The question here is which isotropic strain sets the shortest interatomic distance of PbO (P4/nmm) to 2.361 Å, within 0.002 Å, and we answer it with PBE+D3(BJ) calculations in the unnamed code. Calculations are possible at 0, +1.2, +1.8, +2.4 and +3 % and at no intermediate or further settings.

Our first run uses 0 % and returns 2.341 Å.

The current result is too low. It is known that stretching the lattice lengthens the bonds. The search accordingly steps to +1.2 %, where the value becomes 2.354 Å.

Drawing a straight line through the last two results, we expect the target at about +1.85 %. The nearest setting, +1.8 %, yields 2.360 Å.

This lies within the tolerance of the target, so the search ends.